# Finding the biaxial strain in the (001) plane that gives NbMoO5 (Amm2) a chosen density

For NbMoO5 (Amm2), the question is which biaxial strain in the (001) plane brings the density to 4.425 g/cm³ within 0.010 g/cm³. Calculations with PET-OMat-S in UPET were used to find out. The calculations were limited to the settings -2.4, -1.2, 0, +1.2 and +2.4 %. Any answer therefore refers to one of these values rather than to a point in between.

I started at -1.2 %, which gives 4.595 g/cm³. It is known that stretching a crystal usually lowers its density. As the result up to this point was too high, this pointed towards +1.2 %, which gave 4.453 g/cm³. The value moved towards the target without reaching it, so +2.4 % was tried next and gives 4.379 g/cm³. None of the available settings met the tolerance. The target, 4.425 g/cm³, lies between the results for +1.2 % and +2.4 %, two neighbouring settings, and +1.2 % comes closest with 4.453 g/cm³. Drawing a straight line between the two results gives an estimate of about +1.7 % for the target.